Finding the share of Se replaced by Te that gives ZrSnSe2S2 (single layer) a wanted mean nearest-neighbour distance

We want the mean nearest-neighbour distance of ZrSnSe2S2 (single layer) to come to 2.5895 Å, within 0.0040 Å, by changing the share of Se replaced by Te. Calculations with PET-OMAD-S in UPET 0.3.1 show when it does. Only the settings 0, 25, 50, 75 and 100 % are available for runs.

We start at 75 % and get 2.6446 Å.

The value is too high. With only one run we cannot yet tell which direction lowers it, so a second run follows at 25 %: 2.5912 Å. The result is within the tolerance, so no more runs are needed. The search took two runs.